Using GPAW with PBE+D3(BJ), we calculate the band gap of 8 crystals of space group I-4 one at a time until one comes within 0.050 eV of 0.251 eV. For reference, the following table lists the mean nearest-neighbour distance of each candidate, taken from earlier calculations.

| candidate | mean nearest-neighbour distance (Å) |
|---|---|
| GaInAg2Te4 | 2.692 |
| Si4SnC5 | 1.913 |
| GaInCu2Se4 | 2.437 |
| Ga2HgTe4 | 2.670 |
| Si4GeC5 | 1.895 |
| Ga2CdSe4 | 2.470 |
| GaInCu2S4 | 2.319 |
| GaInCu2Te4 | 2.598 |

The choice is guided by earlier results for crystals of space group I-4: those whose mean nearest-neighbour distance is larger mostly have a band gap that is smaller.

We begin with Ga2HgTe4, whose band gap comes out as 0.811 eV. That is too high, so we turn to a crystal with a larger mean nearest-neighbour distance: GaInAg2Te4, whose mean nearest-neighbour distance is 2.692 Å. It gives 0.271 eV. That settles it: this is the crystal the search set out to find.